The question is which of 8 crystals of space group P4_2/mmc has an elastic constant C13 of 83.85 GPa, within 4.00 GPa. We calculate the elastic constant C13 one candidate at a time with PET-OMAD-S in UPET. We already have the mean nearest-neighbour distance of every candidate from earlier calculations. The table sums it up.

| candidate | mean nearest-neighbour distance (Å) |
|---|---|
| AgSnAs | 2.62 |
| AlWMo2 | 2.53 |
| PdO | 2.02 |
| Ti2AlW | 2.50 |
| AgGeAs | 2.55 |
| SrAgAs | 2.65 |
| PtS | 2.31 |
| PdS | 2.31 |

Within crystals of space group P4_2/mmc, the elastic constant C13 is mostly lower when the mean nearest-neighbour distance is larger, based on earlier results. We lean on that here.

We start with AgGeAs. Its elastic constant C13 is 38.67 GPa. Since the value is too low, we try PtS, which has a smaller mean nearest-neighbour distance of 2.31 Å. Result: 129.32 GPa. A linear estimate from the last two points lands at about 2.43 Å for mean nearest-neighbour distance. The closest remaining candidate is Ti2AlW (2.50 Å), which gives 83.22 GPa. The search is done, since this crystal is the match. Total: three runs.